Choosing from crystals of space group P6/mmm on the basis of density

Candidates are drawn from 15 crystals of space group P6/mmm, and for each in turn the density is calculated with PBE in VASP 6.6.1. The aim is a value of 3.04 g/cm³, within 0.50 g/cm³.

The following table gives the known mean atomic mass of every candidate.

```
candidate	mean atomic mass (u)
TaBr5	97
AlC5	15
Ir4Mo	173
Al3BP2	26
Ta3Br2	141
WB5	40
Ca4Ge3	54
Nb5N	80
BiSb2O2	97
LaO4	41
RhRe	145
Mg3Zn2O	37
Ir3RuB2	117
SmO3	50
ZnBe2Te2O	59
```

In earlier results for crystals of space group P6/mmm, those with a higher mean atomic mass have mostly shown a higher density. The search makes use of this. The first calculation, for Ir4Mo, yields 15.93 g/cm³. With the result above the target, Mg3Zn2O follows, having a mean atomic mass of 37 u, which is lower. Its result is 3.00 g/cm³. With 3.00 g/cm³, Mg3Zn2O satisfies the target of 3.04 g/cm³, after two runs.